We search for the biaxial strain in the (001) plane at which the density of GaCuS2 (I-42d) reaches 4.46 g/cm³ within 0.01 g/cm³, computing each run with PBEsol in the unnamed code. Runs are possible only at -1.5, -0.75, 0, +0.75 and +1.5 %, and the search therefore stays within this set.

At 0 %, the first calculation yields 4.49 g/cm³.

The current value is too high. Since stretching a crystal usually lowers its density, the search moves to +0.75 %, which gives 4.46 g/cm³. The value falls within the tolerance. We stop the search.